Goal: among 10 crystals that contain zirconium, find one whose formation energy is -2.668 eV/atom within 0.100 eV/atom. Method: r2SCAN+rVV10 calculations in the unnamed code, one candidate after another. The mean atomic mass is known for all candidates and is given below.

\begin{tabular}{lr}
\hline
candidate & mean atomic mass (u) \\
\hline
ZrAg (P4/nmm) & 99.5 \\
ZrSiGe4Sn2 (Pm) & 80.9 \\
ZrTi5N6 (C2/m) & 34.6 \\
ZrCuGe2 (P4/nmm) & 75.0 \\
Mg2ZrTiO6 (P4/mmm) & 28.4 \\
ZrHfSiGeO8 (I-4) & 41.5 \\
ZrMo2CN2 (Imm2) & 53.9 \\
ZrHfSe6 (P-1) & 92.9 \\
ZrWSi2 (P-6m2) & 82.8 \\
ZrTiPb2O6 (Fm-3m) & 64.9 \\
\hline
\end{tabular}

To decide which candidate to try, we use what is known about crystals that contain zirconium. Earlier results show that those with a higher mean atomic mass mostly have a higher formation energy. The first candidate is ZrSiGe4Sn2. Its formation energy comes out as 0.183 eV/atom. Too high. Following the rule of thumb, we pick Mg2ZrTiO6, with a lower mean atomic mass of 28.4 u. The result is -2.750 eV/atom. This matches the target of -2.668 eV/atom within the tolerance, so this crystal is the one we are looking for.